The candidates are 11 crystals that contain aluminium, and the target is an effective electron mass of 0.313 mₑ, within 0.020 mₑ. Calculations with LDA in CP2K 2026.2 treat them one at a time. The calculations rest on structures relaxed earlier with r2SCAN.

Earlier calculations provide the band gap of all candidates, as summarized below.

| candidate | band gap (eV) |
|---|---|
| LaYAl2O6 (Pmma) | 3.781 |
| Al6AsN5 (P31m) | 2.904 |
| LaAl2BiO6 (P4/nbm) | 2.731 |
| Al8SbAs7 (Pm) | 1.163 |
| YAl4Ga3N8 (Cm) | 2.340 |
| AlIn3N4 (Pm) | 0.393 |
| GaAlSb2 (Cm) | 0.314 |
| Al7GaP8 (Pm) | 1.677 |
| Al3GaInP5 (R3m) | 1.069 |
| Al4Cd2S7O (R3m) | 0.765 |
| Sc3Al3Ga2P8 (Cmm2) | 0.715 |

Among crystals that contain aluminium, a larger band gap mostly goes with a larger effective electron mass, according to earlier results. The search uses this trend to pick the next candidate.

The first candidate is AlIn3N4, with an effective electron mass of 0.073 mₑ. With the result below the target, the search moves to a larger band gap and takes Al7GaP8 (1.677 eV), which gives 0.324 mₑ. With this result the crystal sought is found, and no further candidates are examined.